To identify which of 9 point defects in crystals that contain gallium has a defect formation energy of 2.6 eV within 0.2 eV, we compute the defect formation energy of individual candidates sequentially with PBEsol in the unnamed code.

Previously calculated values of the outward shift of the neighbours are available for all candidates and are reported in the table that follows.

| candidate | crystal structure | defect | mean outward shift of neighbours (Å) |
|---|---|---|---|
| Ga6SbAsP4 | C222 | P-on-Ga antisite (next to 4 P), cell of 48 atoms | 0.03 |
| Ba2NbGaO6 | P4/mmm | O vacancy (next to 2 Ga), cell of 29 atoms | 0.13 |
| GaInSb2 | R3m | Ga-on-In antisite (site 2 of 2), cell of 32 atoms | -0.12 |
| Ga2In2AsN3 | R3m | N vacancy (next to 1 Ga and 3 In), cell of 31 atoms | -0.08 |
| Ga6Sb3As2P | Cm | Ga vacancy (site 6 of 6), cell of 23 atoms | -0.29 |
| Ga4InP5 | R3m | P vacancy (site 5 of 5), cell of 29 atoms | -0.19 |
| AlGaInSb3 | Cm | Ga-on-In antisite, cell of 36 atoms | -0.13 |
| Sc2AlGaN4 | I-4 | Al vacancy, cell of 31 atoms | 0.50 |
| Li3AlGa2O6 | Cm | O vacancy (site 2 of 4), cell of 35 atoms | 0.11 |

Within point defects in crystals that contain gallium, a larger outward shift of the neighbours has mostly been found together with a higher defect formation energy in previous results, and this observation informs which candidate is examined next.

Calculation of the defect formation energy of the Ga-on-In antisite in GaInSb2, the first candidate, gives -0.1 eV.

With the result too low, the O vacancy in Li3AlGa2O6 is selected for its larger outward shift of the neighbours (0.11 Å). Its calculated value is 3.0 eV.

With the result too high, the P-on-Ga antisite in Ga6SbAsP4 is selected for its smaller outward shift of the neighbours (0.03 Å). Its calculated value is 2.5 eV.

This crystal is therefore the one sought, and the search ends after three runs.